Problem: which of 8 films that contain oxygen has an ionisation energy of 7.5 eV within 0.1 eV? The ionisation energy is calculated one candidate at a time with PBEsol in GPAW with local orbitals. Before the calculations reported here, each structure was relaxed using PBE. The band gap of each candidate is known from earlier calculations and is listed below.

```
candidate,crystal structure,film,band gap (eV)
Si2N2O(010),Cmc2_1,11.1 Å,3.18
ZnO(10-10),wurtzite,5.7 Å,1.31
HfTiO4(010),P2_1/m,7.3 Å,3.29
SiO2(0001),–,"7 Å, O at the surface",3.70
ZrTiO4(001),–,"8 Å, O at the surface",2.29
Zr3Ti3S4O8(001),–,"8 Å, S at the surface",1.33
TiO2(001),C2/m,12.7 Å,2.35
Si2SeO3(0001),–,"7 Å, Se at the surface",2.49
```

Among films that contain oxygen, a larger band gap has in earlier results mostly gone with a higher ionisation energy. The choice of candidates follows this rule.

1. The first run, on Si2N2O(010), yields 6.4 eV.
2. The result falls short of the target. The next candidate has a larger band gap: SiO2(0001) (3.70 eV), giving 8.2 eV.
3. A straight line through the last two results puts the target at a band gap of about 3.50 eV. Of the crystals left, HfTiO4(010) comes nearest, with 3.29 eV, and gives 7.5 eV.

This is the crystal sought. The search is complete after three runs.